We look for the pressure at which ZrHfSnO6 (P3m1) has a lattice parameter c of 8.988 Å, within 0.010 Å. The runs use PBE in Quantum ESPRESSO. The calculations are restricted to the settings 0, 5, 10 and 15 GPa.

A first calculation at 0 GPa returns 9.074 Å. With the value too high, the next setting is chosen on the side indicated by physics: pressure usually shortens the lattice parameters. This gives 5 GPa, with the result 8.988 Å. This meets the target 8.988 Å within the tolerance. The search ends, having taken two runs.